Selection of a crystal with a target elastic constant C11 from crystals that contain indium

An elastic constant C11 of 99.4 GPa, within 8.0 GPa, is the target of this search among 14 crystals that contain indium. For each candidate, the elastic constant C11 is obtained from a separate MACE-MPA-0 calculation in MACE.

For each candidate, the formation energy obtained in earlier calculations is shown below.

| candidate | formation energy (eV/atom) |
|---|---|
| Ga3In5Ir4 (P-43m) | −0.19 |
| AlGaIn3As5 (R3m) | −0.28 |
| In5Ag (P4/mmm) | 0.00 |
| La2GaInNi8 (P-6m2) | −0.33 |
| In4SbP2N (R3m) | 0.04 |
| LaInPt (P-62m) | −1.00 |
| InCoAgAu (F-43m) | 0.15 |
| InTlTe2 (I4/mcm) | −0.40 |
| Hf2InN (P6_3/mmc) | −1.04 |
| Sc3Zn2InO8 (R-3m) | −2.70 |
| GaIn3Cd2O8 (R-3m) | −1.64 |
| Sc2GaInO6 (P-6m2) | −2.69 |
| Sc3In2N5 (I4/mmm) | −1.03 |
| InCd2Ag4Pd (R-3m) | −0.08 |

The choice of candidates is guided by earlier results for crystals that contain indium, in which a higher formation energy mostly goes with a lower elastic constant C11.

The first candidate is La2GaInNi8, for which an elastic constant C11 of 173.1 GPa is obtained. The last result exceeds the target. A candidate with a higher formation energy is therefore calculated: InCoAgAu (0.15 eV/atom), which yields 103.9 GPa. This is within the tolerance around the target of 99.4 GPa, so this crystal is the one sought. The search is ended after two runs.